At what biaxial strain in the (001) plane does HfNb2Pb3O9 (Cmmm) reach a volume per atom of 14.024 Å³, to within 0.030 Å³? Calculations with MACE-MPA-0 in MACE 0.3.16 answer this. Any answer must be taken from the settings that can actually be run, which are -3, -2, -1 and 0 %.

We start at −2 %, which gives 13.765 Å³. The current value is too low. It is known that stretching a crystal usually gives it more volume, so −1 % is the sensible next step. The run at −1 % gives 13.925 Å³. The linear estimate based on the last two results is about −0.4 %, so the next run is at 0 %, the nearest available setting. It gives 14.091 Å³. No setting meets the tolerance. The target of 14.024 Å³ lies between the results for −1 % and 0 %, which are neighbours among the available settings, but neither is close enough. The nearer of the two is 0 %, at 14.091 Å³. A straight line between the two results reaches the target at about −0.4 %.